TaSi2C3 (P3m1): setting the density by biaxial strain in the (0001) plane

Goal: find the biaxial strain in the (0001) plane at which the density of TaSi2C3 (P3m1) reaches 6.58 g/cm³, within 0.01 g/cm³. Calculations with r2SCAN in VASP are used to answer this. Only -2.4, -1.6, -0.8 and 0 % are available as settings for the runs.

Run 1, at 0 %, comes out at 6.50 g/cm³. Result too low at this point. It is known that stretching a crystal usually lowers its density. Following that, -1.6 % was tried and gave 6.66 g/cm³. Fitting a straight line to the last pair of runs points to about -0.80 %. At -0.8 %, the nearest setting on offer, the result is 6.58 g/cm³. This meets the tolerance. Search finished.

The table below collects every run so far, in order of execution.

| strain (%) | density (g/cm³) |
|---|---|
| 0 | 6.50 |
| -1.6 | 6.66 |
| -0.8 | 6.58 |